**Selecting films with (11-20) faces by ionisation energy**

The target is an ionisation energy of 4.2 eV, within 0.1 eV, among 13 films with (11-20) faces. Each candidate is calculated in turn with PBEsol, using SIESTA. The table lists the band gap for each candidate, known from earlier calculations.

| candidate | crystal structure | film | band gap (eV) |
|---|---|---|---|
| MgAlInO4(11-20) | R3m | 6.6 Å | 1.910 |
| Pb2SeS(11-20) | R-3m | 4.3 Å | 1.698 |
| Hg5Te3Se2(11-20) | R3m | 4.5 Å | 1.601 |
| ZnCdPF(11-20) | P-6m2 | 4.0 Å | 1.623 |
| BN(11-20) | wurtzite | 6.4 Å | 3.552 |
| Zn4Se3S(11-20) | R3m | 5.9 Å | 2.276 |
| GaInSbP(11-20) | P3m1 | 8.4 Å | 1.186 |
| Cs2PtC2(11-20) | P-3m1 | 11.2 Å | 1.166 |
| BaSrI2F2(11-20) | R-3m | 4.3 Å | 3.758 |
| SrMg2Bi2(11-20) | P-3m1 | 4.8 Å | 1.508 |
| Na2HCl(11-20) | R-3m | 5.6 Å | 3.074 |
| AlAgO2(11-20) | P6_3/mmc | 7.2 Å | 1.525 |
| SrAl2Si2(11-20) | P-3m1 | 4.2 Å | 0.624 |

For films with (11-20) faces, earlier results show that the ionisation energy is mostly higher where the band gap is larger. This rule guides which candidate comes next.

1. A first calculation, for Cs2PtC2(11-20), yields 1.7 eV.
2. With the result too low, Na2HCl(11-20) is chosen for its larger band gap of 3.074 eV. It returns 4.3 eV.

Here the crystal that was looked for is found, and no further candidates are needed.